# Determination of the pressure that gives In2TeS (R-3m) the required lattice parameter c

At which pressure does In2TeS (R-3m) attain a lattice parameter c of 20.128 Å, within a tolerance of 0.030 Å? Calculations with PET-OMAD-S in UPET 0.3.1 are used to answer this. The set of admissible settings is restricted to 0, 1, 2 and 4 GPa.

The first run, at 0 GPa, gives 20.349 Å. With the value too high, the relation that pressure usually shortens the lattice parameters determines the side on which to continue. The run at 2 GPa returns 20.077 Å. The runs at 0 GPa and 2 GPa fall on opposite sides of the target. The next run, at 1 GPa between them, gives 20.211 Å. For the neighbouring settings 1 GPa and 2 GPa, the calculated values enclose the target of 20.128 Å. Neither is within the tolerance, so the search closes without a result. The closest value, 20.077 Å, belongs to 2 GPa, and a linear estimate places the target near 1.6 GPa.